Among 8 crystals of space group P-31m, a crystal with a minimum direct gap of 1.1 eV (tolerance 0.1 eV) is sought. Each candidate is calculated separately with WC in Quantum ESPRESSO. Structural relaxation was performed separately, with PBEsol. The following table gives the mean atomic mass of every candidate, which is available in advance.

```
candidate  mean atomic mass (u)
SrAs2O6                      37
In2MoO6                      47
HgAs2O6                      50
PbAs2O6                      50
Tl2MoO6                      67
Al2MoO6                      27
CdAs2O6                      40
La2MoO6                      52
```

Earlier results for crystals of space group P-31m show that those with a higher mean atomic mass mostly have a smaller minimum direct gap. This guides the choice of candidates.

The first candidate is PbAs2O6. Its minimum direct gap is 2.6 eV.

Above target. Selecting a higher mean atomic mass: Tl2MoO6, mean atomic mass 67 u, result 1.2 eV.

This is the crystal that was looked for. No further candidates are examined.